The question is which of 10 crystals that contain oxygen has a minimum direct gap of 3.1 eV, within 0.1 eV. The minimum direct gap is calculated with PBE+D3(BJ) in VASP, one candidate at a time. The crystal structures used in these calculations had previously been relaxed with PBE. The candidates are listed below together with their known mean atomic masses.

```
candidate,mean atomic mass (u)
MgZn3O4 (Amm2),35.56
Zn3Sn2O5 (Imm2),51.36
GeO2 (P3_121),34.88
Ge2N2O (Cmc2_1),37.85
RbLuSO (R3m),77.12
ZnO (wurtzite),40.69
MgSiO3 (C2/c),20.08
SnO2 (rutile),50.24
ZnAlInO4 (R3m),38.74
LaAgSO (P4/nmm),73.71
```

Earlier results for crystals that contain oxygen show that those with a higher mean atomic mass mostly have a smaller minimum direct gap, and this trend guided the choice.

A calculation for LaAgSO, the first candidate, yields 1.3 eV.

This is too low, so a crystal with a lower mean atomic mass is taken next: SnO2, with a mean atomic mass of 50.24 u. It gives 0.7 eV.

With SnO2, the result moved away from the target despite the rule of thumb, a sign that the mean atomic mass does not account for everything. Since the value falls short of the target, the next candidate is MgSiO3, whose mean atomic mass is lower at 20.08 u. Its result is 4.6 eV.

Drawing a straight line through the last two points suggests a mean atomic mass of roughly 31.68 u, and GeO2, at 34.88 u, is the closest candidate left. Its value is 3.1 eV.

This crystal is therefore the one that was sought, and the search ended there.